A search among crystals of two elements for a specified static permittivity

The aim is to find, among 14 crystals of two elements, a crystal whose static permittivity is 15 to within 1. Candidates are calculated one after another using PBE in VASP 6.6.1. Previous calculations give the following band gaps for the candidates.

| candidate | band gap (eV) |
|---|---|
| MgSe (rock salt) | 1.8 |
| AgCl (rock salt) | 0.9 |
| CeO2 (rutile) | 1.9 |
| BeS (zinc blende) | 3.1 |
| GaN (zinc blende) | 1.5 |
| BaBr2 (fluorite) | 4.6 |
| ScF3 (R-3c) | 6.1 |
| TiO2 (P6_222) | 3.3 |
| MgF2 (rutile) | 6.9 |
| CsBr (rock salt) | 4.3 |
| Li3Sb (Fm-3m) | 0.7 |
| SnF2 (P4_12_12) | 3.3 |
| AlN (zinc blende) | 3.3 |
| Na2Te (antifluorite) | 2.0 |

The selection is guided by a trend seen in earlier results for crystals of two elements: those with a larger band gap tend to have a lower static permittivity.

BeS is calculated first. Its static permittivity is 7. Since the value falls short of the target, the next candidate has a smaller band gap. This is AgCl (0.9 eV), which yields 15. This is the crystal that was sought, and the search ends here.